Finding a target transverse speed of sound in crystals of space group Pmn2_1

We search 13 crystals of space group Pmn2_1 for one with a transverse speed of sound of 2.95 km/s, within 0.10 km/s. Each candidate is calculated separately with PET-MAD-S 1.6 in UPET.

We already have the volume per atom of every candidate from earlier calculations. The table shows them.

```
candidate  volume per atom (Å³)
Ag3PSe4                  24.317
Al2SeS                   24.673
Nb4CN3                   10.863
GaAlAs2                  22.892
OsBiP                    19.326
GaAlN2                   10.895
InCuSe2                  24.640
MoTeSe                   21.738
InCd2AgS4                25.019
GaAlP2                   20.435
NbMoO4                   11.386
Ca6AsPN2                 21.059
Ag2SiSn                  19.913
```

For crystals of space group Pmn2_1, those with a larger volume per atom mostly have a lower transverse speed of sound. We use this to choose the next candidate. We start with GaAlP2, which gives 3.89 km/s. Above target. InCuSe2 has a larger volume per atom, 24.640 Å³, and gives 1.85 km/s. Fitting a straight line to the last two results points to about 22.373 Å³ in volume per atom. Among those left, GaAlAs2 is nearest with 22.892 Å³. Its result is 2.99 km/s. That is the crystal we were after. The search ends.